At which biaxial strain in the (001) plane does the volume per atom of Na2GeO3 (Cmc2_1) reach 14.23 Å³, within 0.05 Å³? This is answered with PET-OMat-S calculations in UPET. The accessible settings are limited to -3, -1.5, 0, +1.5 and +3 %, and no intermediate values can be run.

The search starts at 0 %, which gives 14.42 Å³. So far the result is too high, and stretching a crystal usually gives it more volume. This points to -3 % as the next setting, which yields 14.02 Å³. A straight line through the last two runs reaches the target at about -1.4 %. The nearest available setting is -1.5 %, which gives 14.21 Å³. That result lies within the tolerance, so the search stops here after three runs.